This search varies the pressure for ZrTiN2 (P4/mmm) until its lattice parameter c comes within 0.0030 Å of 4.3695 Å. Each run uses PET-OMAD-S in UPET 0.3.1. Runs are possible only at 0, 1.5, 3 and 6 GPa.

A run at 0 GPa opens the search with 4.3944 Å.

The current result is too high. It is known that pressure usually shortens the lattice parameters. This points to 1.5 GPa, which gives 4.3862 Å.

A straight line through the last two runs reaches the target near 4.6 GPa. The nearest available setting is 6 GPa, which gives 4.3628 Å.

With the target between the values at 1.5 GPa and 6 GPa, the next setting is 3 GPa, between the two. It yields 4.3780 Å.

3 GPa and 6 GPa sit next to each other in the list of settings. Their results enclose 4.3695 Å, but each misses it by more than the tolerance. The search stops here with 6 GPa as the closest, at 4.3628 Å. A straight line between the two points crosses the target near 4.7 GPa.

The following table gives every run, in the order it was made.

```
pressure (GPa)	c (Å)
0	4.3944
1.5	4.3862
6	4.3628
3	4.3780
```